Workflow record: minimum direct gap of NaLiCl2O8 (Amm2) controlled by biaxial strain in the (100) plane

Runs with PBE in VASP were made to find the biaxial strain in the (100) plane at which NaLiCl2O8 (Amm2) had a minimum direct gap of 5.61 eV, within 0.01 eV. Calculations could be carried out only at -2.4, -1.2, 0, +1.2 and +2.4 %.

The first run, at 0 %, gave 5.67 eV.
As the value exceeded the target and one run could not show the direction, a second run was made at -1.2 %. It returned 5.74 eV.
From the last two runs, a linear estimate placed the target near +1.0 %. The nearest available setting, +1.2 %, gave 5.61 eV.
The tolerance was met at this point, and the search ended.

For reference, the runs described above are listed below in the order in which they were made.

```
strain (%),minimum direct gap (eV)
0,5.67
-1.2,5.74
1.2,5.61
```